The task is to bring the volume per atom of LiIn2BiSe2 (I-4m2) to 28.61 Å³, within 0.10 Å³, by changing the share of Se replaced by S. Each run is an r2SCAN calculation in the unnamed plane-wave code. The choice is limited to 0, 25, 50, 75 and 100 %. A run at a setting in between is not possible.

At 0 %, the first run gives 30.07 Å³. The first run used the setting at one end of the range, and its result was too high. Only settings on one side remain. The next run uses 25 % and gives 29.37 Å³. By a straight line through the last two runs, the target lies near 52 %. The nearest setting is 50 %. It yields 28.68 Å³. This meets the target. The search is over after three runs.

All runs described above are listed here in order.

| share replaced (%) | volume per atom (Å³) |
|---|---|
| 0 | 30.07 |
| 25 | 29.37 |
| 50 | 28.68 |